The question is at which biaxial strain in the (001) plane the minimum optical phonon frequency of CdZnS2 (P-4m2) reaches 129.3 cm⁻¹, within 0.4 cm⁻¹. I answered it with Stillinger-Weber calculations in LAMMPS 22 Jul 2025. Keep in mind that runs are only possible at -2.4, -1.2, 0, +1.2 and +2.4 %, so the answer has to be one of those settings.

I started at 0 % and got 131.6 cm⁻¹. Too high. With only one point it isn't clear which way to move, so I tried +2.4 % next and got 126.8 cm⁻¹. A straight-line fit to the last two runs points to about +1.1 %. The nearest setting is +1.2 %, with a result of 129.3 cm⁻¹. Good enough, as it's inside the tolerance, and the search ends there.